## Finding the biaxial strain in the (0001) plane that gives Ti6AlSiC4 (P-6m2) a target volume per atom

We want to find the biaxial strain in the (0001) plane at which Ti6AlSiC4 (P-6m2) has a volume per atom of 12.44 Å³, to within 0.03 Å³, using PBEsol in Quantum ESPRESSO. Because runs can only be done at 0, +1, +2 and +3 %, the question has to be settled at one of these settings.

At 0 %, the first calculation yields 12.07 Å³. Our current value is too low. Physics points the way here: stretching a crystal usually gives it more volume. Following that, we moved to +2 % and obtained 12.43 Å³. With that, the result sits within the tolerance of the target, and the search closes after two runs.